The search covers 11 crystals of space group I4_1/amd and stops at one whose volume per atom is 12.2 Å³, within 0.8 Å³. Calculations use r2SCAN in VASP, one candidate per run.

The mean atomic mass of each candidate is already known and is listed below.

```json
[
  {"candidate": "SnSe2", "mean atomic mass (u)": 92.22},
  {"candidate": "SiO2", "mean atomic mass (u)": 20.03},
  {"candidate": "Zn", "mean atomic mass (u)": 65.38},
  {"candidate": "TlSbO2", "mean atomic mass (u)": 89.53},
  {"candidate": "Rb", "mean atomic mass (u)": 85.47},
  {"candidate": "As2Se", "mean atomic mass (u)": 76.27},
  {"candidate": "Ga", "mean atomic mass (u)": 69.72},
  {"candidate": "As2Te", "mean atomic mass (u)": 92.48},
  {"candidate": "Cu", "mean atomic mass (u)": 63.55},
  {"candidate": "Te", "mean atomic mass (u)": 127.60},
  {"candidate": "W", "mean atomic mass (u)": 183.84}
]
```

The choice of candidate follows a trend from earlier results for crystals of space group I4_1/amd: where the mean atomic mass is higher, the volume per atom is mostly larger as well.

The first candidate is W, with a volume per atom of 17.4 Å³. The result is too high, so the next candidate has a lower mean atomic mass: Te, with 127.60 u. It gives 32.0 Å³. The rule of thumb fails for Te, whose result is further from the target. Other factors besides mean atomic mass play a part, and the search continues. With the value too high, SnSe2 follows, with a lower mean atomic mass of 92.22 u. It yields 29.1 Å³. Since the value is above the target, a crystal with a lower mean atomic mass is chosen next. This is Cu, at 63.55 u, and it gives 12.6 Å³. The result is close enough to the target, and the search stops at this crystal.